# Selecting among crystals of space group Cm that contain tellurium by effective hole mass

Among 9 crystals of space group Cm that contain tellurium, the search looks for one with an effective hole mass of 0.35 mₑ, within 0.01 mₑ. Each candidate is calculated separately with PBEsol in VASP 6.6.1.

The table below collects the minimum direct gap of all candidates, as obtained in earlier calculations.

| candidate | minimum direct gap (eV) |
|---|---|
| Mg5HgTe6 | 1.6 |
| ZnCdTe2 | 0.9 |
| Zn3Cd3Te5Se | 0.3 |
| MgZnCd3Te5 | 1.0 |
| ZnBeHgTe3 | 0.9 |
| Na2HgSiTeSe3 | 0.9 |
| Be3CdTe4 | 1.8 |
| Mg2CdHgTe4 | 1.0 |
| Mg3CdTe4 | 1.8 |

Among crystals of space group Cm that contain tellurium, a larger minimum direct gap mostly goes with a larger effective hole mass, according to earlier results. This guides the choice of candidates.

1. For MgZnCd3Te5, the first candidate, the result is 0.21 mₑ.
2. The result lies below the target. Next is Mg5HgTe6, whose minimum direct gap of 1.6 eV is larger, and the calculation gives 0.33 mₑ.
3. To raise the result, the search moves to a larger minimum direct gap, choosing Be3CdTe4 (1.8 eV). Its result is 0.35 mₑ.

Be3CdTe4 meets the target of 0.35 mₑ with 0.35 mₑ, after three runs.